The aim of this series of runs is to find the biaxial strain in the (001) plane at which the band gap of Si5GeN8 (Pm) reaches 3.725 eV, within 0.020 eV. Each run is a PBEsol calculation in VASP. Because runs are possible only at -1.6, -0.8, 0, +0.8 and +1.6 %, any setting outside this list lies beyond what the data set can address.

Starting at +0.8 %, the value obtained is 3.865 eV. The result is too high, but one run cannot show which way the setting should change, so the next calculation is done at 0 %. It gives 3.999 eV. According to a linear estimate based on the last two runs, the target is reached at about +1.64 %. The nearest available setting is +1.6 %, where the result is 3.717 eV. As this lies within the tolerance of the target, the search ended at this point.